Identification of a crystal with a given minimum direct gap among crystals that contain chlorine

The target is a minimum direct gap of 5.9 eV, with a tolerance of 0.2 eV, and the candidates are 11 crystals that contain chlorine. Their minimum direct gap is calculated individually with r2SCAN in VASP 6.6.1. All calculations use structures relaxed beforehand with PBE.

The table below gives the known mean atomic mass of every candidate.

<table>
<tr><th>candidate</th><th>structure</th><th>mean atomic mass (u)</th></tr>
<tr><td>CsRbTiCl6</td><td>F-43m</td><td>53.22</td></tr>
<tr><td>Na2ZrWCl6</td><td>P-3m1</td><td>53.37</td></tr>
<tr><td>Na6BrCl5</td><td>Cmmm</td><td>32.92</td></tr>
<tr><td>K5ICl4</td><td>P4/mmm</td><td>46.42</td></tr>
<tr><td>Rb2BrCl</td><td>P4/mmm</td><td>71.57</td></tr>
<tr><td>Cs2Sn2I3Cl3</td><td>Pmmm</td><td>99.03</td></tr>
<tr><td>NaCl</td><td>rock salt</td><td>29.22</td></tr>
<tr><td>Cs2PbCl6</td><td>Fm-3m</td><td>76.19</td></tr>
<tr><td>CsPbCl3</td><td>cubic perovskite</td><td>89.29</td></tr>
<tr><td>ZnCl2</td><td>I-42d</td><td>45.43</td></tr>
<tr><td>K3Cd2Cl7</td><td>I4/mmm</td><td>49.19</td></tr>
</table>

Within crystals that contain chlorine, those with a higher mean atomic mass have in earlier results mostly shown a smaller minimum direct gap. The next candidate is chosen with this in mind. The first candidate is Cs2Sn2I3Cl3, whose minimum direct gap comes out as 0.5 eV. Too low a result calls for a lower mean atomic mass. The candidate Na6BrCl5, at 32.92 u, gives 5.6 eV. The result falls short of the target. The next candidate is therefore NaCl, whose mean atomic mass is lower at 29.22 u. Its result is 5.8 eV. This crystal is therefore the one sought, and the search ends.